## Biaxial strain in the (001) plane needed for a chosen strain normal to the plane in TaTlCu2S4 (Ama2)

This entry tracks a search for the biaxial strain in the (001) plane that brings the strain normal to the plane of TaTlCu2S4 (Ama2) to 0.47 %, within 0.09 %, using PBEsol calculations in SIESTA. Bear in mind that we can only look at -2.4, -1.2, +1.2 and +2.4 %, since those are the settings for which runs can be done here.

At +1.2 %, the starting point, the result is −0.41 %. The value so far is too low. Since a crystal that is stretched in a plane usually gets thinner across it, the next setting to try is −1.2 %, which gives 0.46 %. This is within the tolerance of the target, so the search stops here after two runs.